Tuning the maximum zone-centre phonon frequency without LO shift of LaPb3 (Cu3Au type) through the pressure

At which pressure does the maximum zone-centre phonon frequency without LO shift of LaPb3 (Cu3Au type) come to 121 cm⁻¹, within 2 cm⁻¹? Calculations with PET-OMAD-S in UPET 0.3.1 answer this. The data set covers 0, 2, 4 and 8 GPa and no intermediate settings.

The first run, at 0 GPa, gives 103 cm⁻¹.
Starting from an end of the range produced a value that was too low, so all remaining candidates lie on one side. Next in line is 2 GPa, with a result of 113 cm⁻¹.
A linear estimate from the previous two runs gives about 3.6 GPa. Next comes 4 GPa, the nearest available setting, with 122 cm⁻¹.
This is within the tolerance, so the search ends here.